Among 12 crystals of space group P3m1 that contain carbon, which one has a band gap of 1.00 eV to within 0.08 eV? We calculate the band gap with HSE06@PBE in GPAW 26.7.0, taking one candidate at a time. The geometries entering these calculations come from an earlier relaxation with PBEsol. Before the search begins, the mean atomic mass is known for all candidates. The values are listed below.

```
candidate,mean atomic mass (u)
ZnSiCS,34.38
ZrHgCO,79.96
SrHfCO,73.53
Si7PbC8,31.24
ZrSi5C6,25.31
Si2SnCO8,26.24
Al5Ga5C6N2,32.42
Si4PbC5,37.96
Ge3SnC4,48.08
Al2CS,24.51
Si7GeC8,22.83
HfC,95.25
```

The search is guided by a trend seen in earlier results for crystals of space group P3m1 that contain carbon, namely that those with a higher mean atomic mass mostly have a smaller band gap. Our first calculation is for Ge3SnC4, and the result is 2.43 eV. Since the value is too high, we choose ZrHgCO, which has a higher mean atomic mass of 79.96 u. The calculation yields 0.95 eV. Since the result falls within the tolerance, the search ends with this crystal.